**Finding the pressure at which AlGa6SbAs6 (Cm) has the desired density**

Calculations with PBEsol, run in GPAW, are used to find the pressure that gives AlGa6SbAs6 (Cm) a density of 5.140 g/cm³ within 0.010 g/cm³. Only the settings 0, 1, 2 and 4 GPa are available for runs.

The initial run at 0 GPa gives a value of 5.067 g/cm³.
As pressure raises the density, and the present result is too low, the setting 1 GPa lies on the appropriate side. Its run gives 5.141 g/cm³.
Since this is within the tolerance, the search is closed, having taken two runs in total.
By interpolation between the runs, the exact value of 5.140 g/cm³ corresponds to about 0.99 GPa.